Target: a band gap of 0.86 eV for ScGaCu2O4 (P-3m1), within 0.01 eV. Setting varied: strain along [0001] under uniaxial stress. Method: LDA in CP2K. Before these calculations, all structures had been relaxed with PBEsol. Values are available at -1.6, -0.8, 0, +0.8 and +1.6 %. Other settings have no entries.

First run: at -0.8 %, 0.95 eV. This is above the target, and the direction is not yet known. The next run is at -1.6 % and gives 0.98 eV. A linear estimate places the target at about +1.60 %. So the next run is at +1.6 %, which gives 0.86 eV. The result is within the tolerance, so no further run is needed.